Using VASP 6.6.1 at the PBE level, we looked for a crystal among 12 crystals of three elements whose volume per atom is 27.70 Å³, within 1.00 Å³, one calculation at a time.

The candidates with their known mean atomic mass:

\begin{tabular}{lrr}
\hline
candidate & structure & mean atomic mass (u) \\
\hline
CaHfS2 & P-6m2 & 71 \\
ScAl2N3 & P3m1 & 23 \\
BeCd3Te4 & P-43m & 107 \\
Sn4Se3S & P1 & 93 \\
Sb2As2C & P-6m2 & 81 \\
ScAl4N & P-6m2 & 28 \\
NbSnH2 & P4/mmm & 53 \\
SnBrCl3 & P4mm & 61 \\
SrTlB6 & P4/mmm & 45 \\
K4CuPb & P6/mmm & 71 \\
BaGe3F2 & R-3m & 66 \\
CrGaPd3 & cubic perovskite & 88 \\
\hline
\end{tabular}

Earlier results for crystals of three elements suggest that the volume per atom is mostly larger where the mean atomic mass is higher, and the search uses this as a guide. The search starts with Sb2As2C, giving 25.26 Å³. Since the value falls short, we chose CrGaPd3, with a higher mean atomic mass of 88 u, and obtained 19.29 Å³. With CrGaPd3 the result drifted away from the target, against expectation from the mean atomic mass. So the mean atomic mass is not all that counts, and we went on. Since the value falls short, we chose BeCd3Te4, with a higher mean atomic mass of 107 u, and obtained 32.34 Å³. From the last two runs, a linear estimate points to a mean atomic mass of about 100 u. Sn4Se3S, with 93 u, is closest among the rest and yields 27.63 Å³. So this is the one, and the search is complete after four runs.